Tuning the volume per atom of Zr2Nb3C2N3 (R3m) by biaxial strain in the (11-20) plane

The biaxial strain in the (11-20) plane giving Zr2Nb3C2N3 (R3m) a volume per atom of 10.98 Å³ (within 0.03 Å³) is sought. Each run uses PBEsol in VASP. Runs are available only at -2, -1, 0, +1 and +2 %.

At +2 %: 11.56 Å³. Because stretching a crystal usually gives it more volume, a value that is too high calls for a step toward 0 %. Run at 0 %: 11.25 Å³. From a linear fit to the last two runs, target near −1.7 %. Closest setting −2 % gives 10.96 Å³. The result is close enough to 10.98 Å³. Search ends.